The task is to find, among 13 crystals of space group R-3m, a crystal whose band gap is 5.7 eV to within 0.2 eV. Candidates are computed one by one with mBJ in VASP 6.6.1. The crystal structures had been relaxed beforehand with a different method, r2SCAN. For each candidate the mean atomic mass is known in advance, as shown in the following table.

| candidate | mean atomic mass (u) |
|---|---|
| LiN3 | 12 |
| KN3 | 20 |
| Sr3Nb2O8 | 44 |
| TlBiS2 | 119 |
| Y2ScGaN4 | 44 |
| Cs2LiLuCl6 | 66 |
| NaN3 | 16 |
| HgPb2B2O6 | 67 |
| Na4HgAs2 | 63 |
| Ba2HgB2O6 | 54 |
| Cs2O | 94 |
| AgSbS2 | 73 |
| NaAg7O4 | 70 |

For crystals of space group R-3m, previous results suggest that the band gap is mostly smaller where the mean atomic mass is higher. The choice is guided by this.

We start with HgPb2B2O6, whose band gap comes out as 3.3 eV. That is too low, so next we take a crystal with a lower mean atomic mass: KN3, whose mean atomic mass is 20 u. It gives 5.9 eV. Since the result lies within the tolerance, this is the crystal sought and no further candidates need checking.